## MgF2 (P4_2/mnm): the share of Mg replaced by Zn required for a prescribed band gap

To determine at which share of Mg replaced by Zn the band gap of MgF2 (P4_2/mnm) comes to 3.972 eV (within 0.200 eV), we performed a series of PBEsol calculations with the unnamed code. Runs can be carried out only at 0, 25, 50, 75 and 100 %, with no intermediate settings.

The search starts at 50 % with a result of 4.614 eV. As the value exceeds the target and one run alone gives no indication of direction, we tried 75 % next and obtained 4.013 eV. The result lies close enough to 3.972 eV to fall within the tolerance, and no further runs are needed.